The question was at which strain along [100] under uniaxial stress the mean nearest-neighbour distance of Al2GaInN4 (P-42m) would be 1.958 Å, with a tolerance of 0.001 Å. It was answered by runs with PBE in VASP. Calculations could be carried out only at -2, -1, 0, +1 and +2 %.

The search began at −2 %, where the calculation gave 1.956 Å. 0 % was tried next and gave 1.960 Å. It had been chosen because the value was too low and because stretching a crystal usually moves its atoms apart. From the last two runs, a linear estimate placed the target at roughly −1.0 %. The nearest setting available was −1 %, which gave 1.958 Å. The result lay within the tolerance around the target of 1.958 Å, so no further run was made.